This study searches for the thickness of a film with (110) faces that brings the work function of LaIrP (I4_1md) to 3.479 eV, to within 0.010 eV, using PBEsol calculations in the unnamed plane-wave code. Runs can be performed at 4.4, 5.8, 7.3 and 8.7 Å, and at no settings in between.

The first run, at 5.8 Å, gives 3.289 eV. The value is below the target. Since one run alone does not indicate the direction, a second calculation follows at 4.4 Å, yielding 2.949 eV. The direction of the last step was wrong. Going to 8.7 Å, on the other side, gives 3.519 eV. As the target lies between the results for 5.8 Å and 8.7 Å, we choose 7.3 Å, in between, and obtain 3.485 eV. This meets the target of 3.479 eV within the tolerance, so the search stops after four runs.